### The pressure at which Ta2Co3Mo3 (Amm2) reaches a given lattice parameter c

For Ta2Co3Mo3 (Amm2), the question is which pressure brings the lattice parameter c to 10.0746 Å, within 0.0080 Å. Runs with PBE in VASP settle it. For this question the available settings are 0, 3, 6 and 9 GPa, and the answer must be drawn from among them.

The first run, at 3 GPa, gives 10.1260 Å.

The value so far is too high. Since pressure usually shortens the lattice parameters, the next setting lies on the side that corrects this, and it is 9 GPa. It gives 10.0247 Å.

Drawing a straight line through the last two results, we expect the target at about 6.0 GPa. The closest setting we can use is 6 GPa. It gives 10.0738 Å.

The run at 6 GPa, giving 10.0738 Å, meets the target of 10.0746 Å. In all, three runs were needed.